Control of mean nearest-neighbour distance in SmGa2Pd2 (I4/mmm) by strain along [100] under uniaxial stress

For SmGa2Pd2 (I4/mmm), the strain along [100] under uniaxial stress is sought at which the mean nearest-neighbour distance equals 2.6860 Å to within 0.0005 Å. Each run uses PBE in VASP. Calculations are available only at -2.4, -1.6, -0.8 and 0 %.

At 0 %, the first run yields 2.6892 Å. The value so far is too high. Since stretching a crystal usually moves its atoms apart, the next setting is -1.6 %, which gives 2.6826 Å. The last two runs, joined by a straight line, point to about -0.78 %. At -0.8 %, the nearest available setting, the result is 2.6857 Å. The result lies within the tolerance, so the search stops here.

All runs from this section are summarized below in chronological order.

| strain (%) | mean nearest-neighbour distance (Å) |
|---|---|
| 0 | 2.6892 |
| -1.6 | 2.6826 |
| -0.8 | 2.6857 |